## Search over thickness of a film with (110) faces for the wanted ionisation energy of GaN (zinc blende)

The question for GaN (zinc blende) is at which thickness of a film with (110) faces its ionisation energy reaches 5.720 eV, within 0.010 eV. We are answering it with r2SCAN calculations in the unnamed plane-wave code. For now, the set of settings we can run is limited to 4.9, 8.1, 11.3 and 14.6 Å.

The first run, at 14.6 Å, gives 5.920 eV. A value that is too high from the very end of the range narrows things down to one side. Our next run therefore used 11.3 Å, and it returned 5.918 eV. We are heading the right way and need to go further, so the next run is at 4.9 Å. It comes out at 5.717 eV. That result falls inside the tolerance, which completes the search.